Using UPET with PET-OMAD-S, we search for the share of Cu replaced by Al that brings the Poisson's ratio of Cu (fcc) to 0.303 within 0.002. Only the settings 0, 25, 75 and 100 % are admissible for the calculations.

The search begins at 0 %, with a result of 0.347. The first run used a setting at one end of the available range and gave a value above the target, so only settings on one side remain. The next run, at 25 %, gives 0.333. A linear estimate from the last two points places the target near 79 %. We run the closest setting, 75 %, and obtain 0.324. The last step went in the right direction but not far enough, so 100 % is next. It gives 0.302. No further adjustment is required, as this result meets the tolerance. By interpolation, the setting for exactly 0.303 is about 98.9 %.